Finding the share of Sb replaced by As at which GaSb (zinc blende) reaches a target mean nearest-neighbour distance

For GaSb (zinc blende), which share of Sb replaced by As brings the mean nearest-neighbour distance to 2.60 Å, within 0.01 Å? We calculate it with SevenNet-0, using SevenNet. Only 0, 25, 50, 75 and 100 % are possible settings for a run here.

At 0 % the result is 2.69 Å.

The first run used an end of the available range and gave a value above the target. Only settings on one side remain, so 50 % is run next. It gives 2.56 Å.

A linear estimate through the last two runs points to about 35 %. We run the nearest setting, 25 %, and obtain 2.60 Å.

This is close enough to 2.60 Å, within the tolerance. The search ends after three runs.